# Si6GeC5 (P31m): finding the biaxial strain in the (0001) plane that gives the wanted mean nearest-neighbour distance

This report tracks a search: we vary the biaxial strain in the (0001) plane for Si6GeC5 (P31m) until its mean nearest-neighbour distance reaches 1.968 Å within 0.002 Å, calculating with PBE in GPAW. We restrict the search to -2, -1, 0, +1 and +2 %, since the setup allows runs at these settings only.

Our first run uses 0 % and returns 1.951 Å. The last run leaves the value too low. It is known that stretching a crystal usually moves its atoms apart. Accordingly, the next run takes +2 %, giving 1.969 Å.

This lies within the tolerance, and the search closes after two runs. If we interpolate between the runs, exactly 1.968 Å falls at about +1.89 %.